### Finding a crystal with a chosen change in volume per atom among point defects in crystals that contain selenium

I searched 10 point defects in crystals that contain selenium for a change in volume per atom of -2.9 %, allowing 0.2 % either way, calculating one candidate at a time with PBE+D3(BJ) in the unnamed code.

The table below lists the distance to the site's neighbours of each candidate, taken from earlier calculations.

```
candidate    crystal structure                                                                defect  mean distance to neighbours (Å)
In4TeSeS2                 P3m1  Bi-doped, −1.5% biaxial strain in the (0001) plane, cell of 32 atoms                            2.922
Hf3WSe8                   Pmm2                                            Br-doped, cell of 24 atoms                            2.773
Ga4Se3S                   P3m1                                                              6.25% Pb                            2.756
Pt3SnSe6S2                P3m1                                            As-doped, cell of 48 atoms                            2.516
ZrSeS                     C2/m                                                                 25% N                            2.058
Ga2TeSe                    R3m   P-doped, −0.5% biaxial strain in the (0001) plane, cell of 28 atoms                            2.372
Mo4Te3Se2S3                 Cm                                                               8.33% I                            2.787
Bi2Se3                    R-3m                                                               16.7% P                            2.729
PtSnSeS3                  P3m1  As-doped, −0.8% biaxial strain in the (0001) plane, cell of 24 atoms                            2.709
Sn4Se3S5                    Cm                                            Cl-doped, cell of 24 atoms                            2.782
```

In my earlier results for point defects in crystals that contain selenium, those with a larger distance to the site's neighbours mostly also have a larger change in volume per atom. I used this to guide the choice, but only within point defects in crystals that contain selenium. I calculated Bi-doped In4TeSeS2 first. The result was 0.8 %. Since the result was too high, the next candidate needed a smaller distance to the site's neighbours. I chose P-doped Ga2TeSe, with 2.372 Å, and got -2.2 %. The result was above the target, so the next run was ZrSeS with 25% N, with its smaller distance to the site's neighbours of 2.058 Å. It gave -3.0 %. This crystal is the one I was looking for, so the search ends here.